# A target effective hole mass among crystals that contain hafnium

This search looks through 11 crystals that contain hafnium for an effective hole mass of 0.5 mₑ, within 0.1 mₑ. I ran LDA calculations in Quantum ESPRESSO for one candidate after another.

For each candidate, the minimum direct gap from earlier calculations is as follows.

```
candidate      structure  minimum direct gap (eV)
HfGeO4              Cmmm                     1.67
HfNiSn      half-Heusler                     1.08
HfSiGeSnO8         I-4m2                     2.44
HfSi2C3             P3m1                     0.46
CaHfO3              Pnma                     4.59
HfPtGe      half-Heusler                     1.35
HfSiC2            P6_3mc                     1.00
HfO2            fluorite                     3.75
HfPdSn      half-Heusler                     1.29
HfSi4GeN8            R3m                     1.46
HfO2              rutile                     3.90
```

For crystals that contain hafnium, earlier results show that a larger minimum direct gap mostly goes with a larger effective hole mass, and I choose the next candidate on that basis.

I started with HfSi4GeN8 and obtained 0.7 mₑ. Since the value exceeds the target, I took HfNiSn, whose minimum direct gap is smaller at 1.08 eV. The result was 0.5 mₑ. This is the crystal the search was meant to find, and no further candidates need checking.